Dependence of the band gap of PtS2 (single layer) on the biaxial strain in its plane

To find the biaxial strain in its plane for which the band gap of PtS2 (single layer) is 2.39 eV (within 0.03 eV), I ran a series of HSE06@PBE calculations in GPAW 26.7.0. Prior to these calculations, the crystal structures were relaxed with PBE. Only 0, +1.2, +2.4 and +4.8 % can be used as settings.

Starting at 0 %, I obtain 2.62 eV.

First run: an extreme setting, and the value is too high. There is nothing further out in that direction, so the search moves the other way. +1.2 % gives 2.52 eV.

Drawing a straight line through the two most recent results puts the target at roughly +2.8 %. The nearest setting I can use is +2.4 %. It gives 2.37 eV.

This is within the tolerance of the target, so I stopped the search here.